## Which share of N replaced by P yields the wanted density in Y3InN4 (Pm-3m)

Which share of N replaced by P gives Y3InN4 (Pm-3m) a density of 4.8 g/cm³? A deviation of up to 0.1 g/cm³ is accepted. The density is calculated with SevenNet-0 in SevenNet. Only 0, 25, 50, 75 and 100 % are open to calculation.

We start at 50 % and get 5.1 g/cm³. That is too high. One run does not show which way to go, so we try 25 %. This gives 5.6 g/cm³. Assuming a straight line through the last two runs, the target falls at about 65 %. The nearest setting, 75 %, gives 4.8 g/cm³. This meets the target, 4.8 g/cm³, within the tolerance. The search took three runs.